Finding the share of In replaced by Sc at which InN (rock salt) has the desired Young's modulus

This search concerns InN (rock salt): which share of In replaced by Sc brings its Young's modulus to 360.4 GPa, within 9.0 GPa? Each run is a calculation with MS2 in VASP 6.6.1. Calculations are possible at 0, 25, 50, 75 and 100 % and at no other settings.

The initial run at 100 % gives a value of 415.8 GPa. Since the first run was made at an extreme setting and returned a value that was too high, the search can continue in one direction only. The next run used 50 % and gave 307.7 GPa. Drawing a straight line through the last two results places the target at about 74 %. The run is made at 75 %, the nearest setting, and gives 356.2 GPa. Since this is within the tolerance, the search is closed, having taken three runs in total.